Target: an effective electron mass of 0.78 mₑ for Zr2SiGeO8 (P-4m2), with a tolerance of 0.01 mₑ. The setting to vary is the biaxial strain in the (100) plane, and the calculations use LDA in SIESTA. Only the settings -1.5, 0, +1.5 and +3 % are available, so the search is limited to these values.

At 0 %, the first result is 0.68 mₑ. Since the value is too low and one run cannot tell the direction, we also run at +3 %. The result is 0.78 mₑ. The result matches the target within the tolerance, so we stop here.